Which share of Sn replaced by Ge gives CdSnAs2 (I-42d) a volume per atom of 27.936 Å³, within 0.100 Å³? We find out by calculation with PBEsol in GPAW. Only the settings 0, 25, 50, 75 and 100 % are open to us.

The search starts at 50 %, which gives 26.411 Å³. Too low so far. We cannot yet tell which way to move. The second run, at 0 %, yields 27.867 Å³. The result is close enough to 27.936 Å³. The search is complete after two runs.